Dependence of the mean nearest-neighbour distance of MgO (P6_3/mmc) on thickness of a film with (11-20) faces

The aim was to find the thickness of a film with (11-20) faces at which the mean nearest-neighbour distance of MgO (P6_3/mmc) reached 2.0052 Å, within 0.0001 Å. This was determined by calculations with rigid-ion Morse in LAMMPS. Runs were possible only at the following settings: 3.5, 5.3, 7 and 8.8 Å.

Starting at 8.8 Å, the calculation gave a value of 2.0091 Å.

Because the opening run sat at an extreme of the range and its result exceeded the target, the search continued from the one side left open. Setting 7 Å was tried next and yielded 2.0052 Å.

This value satisfied the tolerance set for the target, and the search finished after two runs in total.